At which strain along [100] under uniaxial stress does the transverse strain of Co2Ni3Si10 (Immm) come to -0.551 %, within 0.100 %? The question is addressed by calculations with SevenNet-l3i5, carried out in SevenNet. Runs can be carried out at -3, -1.5, +1.5 and +3 %, and at no other settings.

Starting at +3 %, the calculation returns -1.126 %.

As the result is too low and a crystal that is stretched in one direction usually shrinks across it, the search moves to +1.5 %. That run gives -0.589 %.

This lies within the tolerance, and the search ends.